**Pressure as a control of the effective hole mass in WTeS (R3m)**

For WTeS (R3m), we seek the pressure giving an effective hole mass of 0.69 mₑ, with a tolerance of 0.01 mₑ, from PBE+D3(BJ) calculations carried out in GPAW 26.7.0. Calculations are available only at 0, 1, 2 and 4 GPa.

We begin at 0 GPa, which gives 0.78 mₑ. Because the first run, at the end of the range, produced a value above the target, the search continued on the only side left. The run at 1 GPa gave 0.75 mₑ. We continue in the same direction to 2 GPa, since the previous step did not go far enough. This gives 0.72 mₑ. The change went the right way but fell short. Continuing to 4 GPa gives 0.68 mₑ. With this, the search for 0.69 mₑ is complete after four runs.

The table below lists every run described above, in chronological order.

| pressure (GPa) | hole mass (mₑ) |
|---|---|
| 0 | 0.78 |
| 1 | 0.75 |
| 2 | 0.72 |
| 4 | 0.68 |